To find which of 10 crystals that contain fluorine has a band gap of 2.177 eV, within 0.300 eV, we run PW91 calculations in GPAW on one candidate at a time. The structures used here come from an earlier relaxation with r2SCAN, a different method.

This table lists the known mean atomic mass of each candidate.

| candidate | mean atomic mass (u) |
|---|---|
| K2SnF6 (Fm-3m) | 34.54 |
| KHgCO3F (P-6m2) | 45.53 |
| TiF2 (fluorite) | 28.62 |
| K2SiF6 (Fm-3m) | 24.47 |
| BeF2 (P3_121) | 15.67 |
| K2NiF6 (Fm-3m) | 27.88 |
| KCdCO3F (P-6m2) | 32.93 |
| Al2Cl3F3 (Fmmm) | 27.16 |
| MgF2 (rutile) | 20.77 |
| AlF3 (ReO3 type) | 20.99 |

Earlier results for crystals that contain fluorine show that those with a higher mean atomic mass mostly have a smaller band gap. We use this to guide the choice.

The calculation for K2NiF6, the first candidate, gives 1.833 eV. This lies below the target. A crystal with a lower mean atomic mass comes next, namely Al2Cl3F3 (27.16 u), and the result is 2.307 eV. This is the crystal we were looking for.